The question is which pressure brings the change in volume per atom of Sn3PbS4 (R-3m) to -8.748 %, within 0.300 %. Calculations with PBE in CP2K 2026.2 answer it. The set of possible settings is limited to 1.5, 3, 4.5 and 6 GPa.

The first run, at 1.5 GPa, gives -2.658 %. The first setting lay at the edge of the range. The resulting value was too high. The search could only continue in one direction. It continued with 4.5 GPa. The value there is -7.072 %.

A straight line through the last two results points to roughly 5.6 GPa. The next run uses 6 GPa, the nearest setting. It yields -8.948 %. This matches the target within the tolerance. The search ends here.

All runs appear below in the order in which they were made.

```
pressure (GPa),change in volume (%)
1.5,-2.658
4.5,-7.072
6,-8.948
```